### Finding the biaxial strain in the (001) plane that gives SiGe5N8 (Pm) a chosen volume per atom

The question is at which biaxial strain in the (001) plane the volume per atom of SiGe5N8 (Pm) reaches 12.25 Å³, within 0.04 Å³. Calculations with PBEsol in VASP answer it. Only the settings -3, -1.5, 0, +1.5 and +3 % are available for runs.

The first run, at 0 %, gives 12.02 Å³. The value so far is too low. It is known that stretching a crystal usually gives it more volume. The next setting is chosen on the side this points to. That setting is +1.5 %. It gives 12.24 Å³. The tolerance is met. The search is complete after two runs.